### Selecting a crystal with a prescribed bulk modulus from crystals that contain gold

This section searches 11 crystals that contain gold for a bulk modulus of 180.0 GPa, with a tolerance of 6.0 GPa. Each candidate is calculated in turn with PBE using Quantum ESPRESSO 7.5. For each candidate, the formation energy is known from earlier calculations and is given below.

```
candidate     structure  formation energy (eV/atom)
ZnAu          CsCl type                      -0.212
K4AgAuSb2          C2/m                      -0.467
Au3Pd        Cu3Au type                      -0.075
AgAu             P4/mmm                      -0.059
ScAuSn     half-Heusler                      -0.769
Li7Au2N3           R-3m                      -0.325
Al2CuAu            P2/m                      -0.199
Ni3Au        Cu3Au type                       0.092
AuPt            WC type                       0.048
ScAuGe     half-Heusler                      -0.713
Au2Se3             Fdd2                       0.001
```

Earlier results for crystals that contain gold show that those with a higher formation energy mostly have a higher bulk modulus. This guides the choice of candidates. The first candidate is ScAuSn, with a bulk modulus of 90.0 GPa. The result lies below the target. The search therefore moves to Li7Au2N3, whose formation energy is higher at -0.325 eV/atom, and obtains 65.1 GPa. With Li7Au2N3, the result moved away from the target. The formation energy is therefore not all that counts, and further candidates are needed. To raise the value, the next candidate is Ni3Au, with a higher formation energy of 0.092 eV/atom. Its result is 177.0 GPa. This crystal matches the target 180.0 GPa, so the search stops here after three runs.